## Matching a required longitudinal speed of sound within a set of crystals that contain cadmium

This record covers a search among 10 crystals that contain cadmium for a longitudinal speed of sound of 3.24 km/s within 0.06 km/s. The longitudinal speed of sound of each candidate was calculated individually, using PET-MAD-S 1.6 in UPET 0.3.1.

Known values of the mean atomic mass for the candidates are tabulated below.

| candidate | structure | mean atomic mass (u) |
|---|---|---|
| Sc4ZnCdSe8 | C2 | 70.7 |
| Cd10Te8SeS | Cm | 112.8 |
| AlGa2Cd3Sb3Te3 | Cm | 104.3 |
| GaCd2CuS4 | I-42m | 60.8 |
| Zn3Cd2SeS4 | Cm | 62.8 |
| CdO | rock salt | 64.2 |
| CdAg2SnSe2S2 | P1 | 83.6 |
| Cd5PbTe6 | C2/m | 127.9 |
| RbKCd2F6 | Fm-3m | 46.3 |
| CdCu2SiTe4 | Aem2 | 97.2 |

Among crystals that contain cadmium, earlier data showed mean atomic mass and longitudinal speed of sound mostly moving in opposite directions: a higher mean atomic mass usually meant a lower longitudinal speed of sound. Candidates were picked accordingly.

The initial candidate, Zn3Cd2SeS4, yielded a longitudinal speed of sound of 4.60 km/s.

Since the value exceeded the target, AlGa2Cd3Sb3Te3 was chosen for its higher mean atomic mass of 104.3 u. The result was 3.58 km/s.

A straight line through the last two results put the target at a mean atomic mass of about 118.1 u. Of the remaining candidates, Cd10Te8SeS came nearest (112.8 u) and gave 3.19 km/s.

This crystal satisfied the criterion, and the search was closed.